Finding the pressure that gives Sr2CaMoO6 (Fm-3m) a target lattice parameter a

Calculations with CHGNet 0.3.0 in the chgnet package are used to find the pressure at which Sr2CaMoO6 (Fm-3m) has a lattice parameter a of 8.3099 Å, within 0.0080 Å. The workflow accepts 0, 2, 4, 6 and 8 GPa as settings and no others.

The first run, at 0 GPa, gives 8.3543 Å. It is known that pressure usually shortens the lattice parameters. As the value so far is too high, 2 GPa is the appropriate next setting. It yields 8.3063 Å. That lies within the tolerance, which ends the search. Exactly 8.3099 Å would follow at about 1.85 GPa, by interpolation between the runs.